The task is to determine the share of Br replaced by I at which the formation energy of Li4H8Br3ClO4 (Pm) reaches -1.3997 eV/atom, within 0.0070 eV/atom. This is addressed by calculations with PBEsol in SIESTA 5.4.2. Calculations are available only at the following settings: 0, 33.3, 66.7 and 100 %.

A first calculation at 0 % yields -1.4547 eV/atom. The first run, at the extreme setting, fell short of the target. The search is thus confined to one side, and the next run, at 33.3 %, gives -1.4193 eV/atom. Drawing a straight line through the two most recent results gives an estimate of about 52 %. At 66.7 %, the nearest setting available, the value is -1.3859 eV/atom. The target of -1.3997 eV/atom lies between the results for the neighbouring settings 33.3 % and 66.7 %, but neither result is within the tolerance. The closest is 66.7 %, with -1.3859 eV/atom. A straight line between the two results reaches the target at about 53 %.